# Biaxial strain in the (0001) plane as a handle on the volume per atom of CsVBr3 (P6_3/mmc)

For CsVBr3 (P6_3/mmc), we want the biaxial strain in the (0001) plane that gives a volume per atom of 33.10 Å³ within 0.20 Å³. Calculations with PET-OMat-S+D3(BJ) in UPET 0.3.1 settle this. We can run the calculations at -3, -1.5, 0, +1.5 and +3 %, and at no other settings.

We start at 0 % and obtain 31.53 Å³.

Our value is too low. It is known that stretching a crystal usually gives it more volume. Following that, we try +3 % and obtain 33.13 Å³.

This result is close enough to 33.10 Å³, so we stop here.

By interpolation, the setting for exactly 33.10 Å³ is about +2.94 %.